Which of 12 crystals that contain phosphorus has a band gap of 1.232 eV, within 0.050 eV? The band gap is calculated for one candidate at a time with PBE in Quantum ESPRESSO 7.5. The calculations start from structures that had been relaxed with PBEsol. Each candidate's mean atomic mass is available beforehand and is shown below.

```
candidate	structure	mean atomic mass (u)
In2SbP	P3m1	95.6
AlInP2	Pmn2_1	50.9
BP	zinc blende	20.9
PbPN3	Amm2	56.0
AlBiAsP	Pmm2	85.5
GaInP2	Pm	61.6
Mg6AsP3	R-3m	31.4
NaCdP	P6_3mc	55.5
Nb2AsP	Imm2	72.9
ZrCu2P2	P-3m1	56.1
GaIn2P3	Imm2	65.4
Ga2In5As6P	R3m	85.3
```

The choice of the next candidate follows a tendency seen in earlier results for crystals that contain phosphorus, where a higher mean atomic mass mostly goes with a smaller band gap.

The search begins with AlBiAsP. Its band gap is 0.000 eV. Because this is too low, the search moves to Mg6AsP3, a crystal with a lower mean atomic mass of 31.4 u. Its result is 0.560 eV. Since the result is too low, the next candidate should have a lower mean atomic mass. We choose BP, with 20.9 u, and obtain 1.232 eV. No further crystals need to be examined, since this one meets the target within the tolerance.